Among 10 crystals that contain silver, we search for one whose minimum optical phonon frequency equals 45.7 cm⁻¹ to within 1.0 cm⁻¹. Each candidate is calculated in turn with MACE-MPA-0 in MACE.

For each candidate, the table below lists the bulk modulus obtained in earlier calculations.

| candidate | bulk modulus (GPa) |
|---|---|
| NbAg2OsO6 (R-3) | 169 |
| LiAgB2Se4 (I-4) | 64 |
| Ta2Ag2P3Cl3 (Amm2) | 59 |
| BaHfAg2O4 (C2/m) | 82 |
| Ag2AuSn (Pm) | 72 |
| AlCu2AgTe4 (I-42m) | 45 |
| AgAu3Bi4O8 (Imm2) | 50 |
| AlCuAg2 (P3m1) | 90 |
| VAg3 (Cu3Au type) | 73 |
| Sr2GaAgO4 (P4/mmm) | 88 |

For crystals that contain silver, earlier results indicate that the minimum optical phonon frequency is mostly higher where the bulk modulus is higher. This relation helps in choosing which candidate to try.

1. The first candidate is LiAgB2Se4, and its minimum optical phonon frequency comes out as 62.6 cm⁻¹.
2. Since the value is too high, we move to a crystal with a lower bulk modulus, namely AlCu2AgTe4 at 45 GPa. Its result is 46.3 cm⁻¹.

The search thus ends with this crystal, which matches the target of 45.7 cm⁻¹ within the tolerance. In total it took two runs.